**Finding the thickness of a film with (110) faces that gives CdSe (zinc blende) a target electron affinity**

For CdSe (zinc blende), the goal is an electron affinity of 4.174 eV within 0.030 eV, and PBE calculations in VASP are used to find the thickness of a film with (110) faces that achieves it. Runs were possible at 4.4, 6.6, 8.8 and 11 Å and at no other settings, which limits the question to these points.

Starting at 4.4 Å, the calculation returns 3.869 eV.

With the first run at a limit of the range and its value too low, the search could move in one direction only. It turned next to 6.6 Å, and the result was 4.184 eV. This meets the target of 4.174 eV within the tolerance, and the search stops.